The target is a volume per atom of 17.85 Å³, within 0.60 Å³. The candidates are 14 crystals of space group I-4. One candidate at a time is calculated with SevenNet-0 in SevenNet. The following table lists each candidate with its mean atomic mass.

| candidate | mean atomic mass (u) |
|---|---|
| InCu2BTe4 | 95.4 |
| YTaGe2O8 | 45.3 |
| Ga2CuAgSe4 | 78.3 |
| SrHfTiPbO6 | 61.7 |
| ZnAlGaSe4 | 68.3 |
| AlGaCdS4 | 48.2 |
| Si9C | 26.5 |
| Nb3Si | 76.7 |
| AlGaIn2N4 | 47.8 |
| ZrHfSi2O8 | 37.8 |
| BaSrHfTiO6 | 54.7 |
| Al4GaP5 | 33.3 |
| MgGa2Te4 | 96.3 |
| MgZnGaCuS4 | 43.9 |

This search draws on earlier results for crystals of space group I-4. In those, the volume per atom was mostly larger when the mean atomic mass was higher. The next candidate is chosen accordingly.

The search starts with AlGaCdS4. The result is 23.55 Å³. This is above the target. The next candidate should have a lower mean atomic mass. The choice is Si9C (26.5 u), which gives 18.05 Å³. With this result the search is complete after two runs. This crystal is the answer.